For Al4SbAs3 (P-43m), we look for the share of Al replaced by Ga that brings the band gap to 0.57 eV, allowing a tolerance of 0.04 eV. Each run is a calculation with PBE in VASP 6.6.1. It is worth stating the constraint explicitly: the only settings available for runs are 0, 25, 50 and 100 %.

A first run at 50 % yields 0.36 eV. We are too low, but one run does not show which direction raises the value. A second run at 25 % gives 0.56 eV. That meets the tolerance, and we can stop after two runs.